The question here is which of 11 crystals that contain magnesium has a minimum direct gap of 1.482 eV, within 0.100 eV. The minimum direct gap was calculated with SCAN in VASP 6.6.1, for one candidate at a time. All structures were taken from an earlier relaxation with r2SCAN. Before the search, the mean atomic mass of each candidate was already available. It is listed below.

| candidate | mean atomic mass (u) |
|---|---|
| Mg5TeSeS3 (Imm2) | 42.4 |
| Mg5HgTe6 (Cm) | 90.6 |
| Mg6Te5Se (Cmmm) | 71.9 |
| MgZn2SnO4 (C2/m) | 42.2 |
| Mg2In2O5 (P6_3/mmc) | 39.8 |
| MgZn2CdTe4 (P-4m2) | 97.2 |
| Mg3SeS2 (Cm) | 36.0 |
| MgPbSe2 (R-3m) | 97.4 |
| MgZnO2 (Pmc2_1) | 30.4 |
| K4MgAsP (R3m) | 40.9 |
| MgTiO3 (R3c) | 24.0 |

The choice is guided by earlier results for crystals that contain magnesium: those with a higher mean atomic mass mostly have a smaller minimum direct gap.

Starting with MgTiO3, we obtain a minimum direct gap of 4.079 eV. The value lies above the target. A crystal with a higher mean atomic mass is therefore next: MgZn2CdTe4, whose mean atomic mass is 97.2 u. It gives 1.515 eV. That matches the target of 1.482 eV, so this is the crystal sought, found after two runs.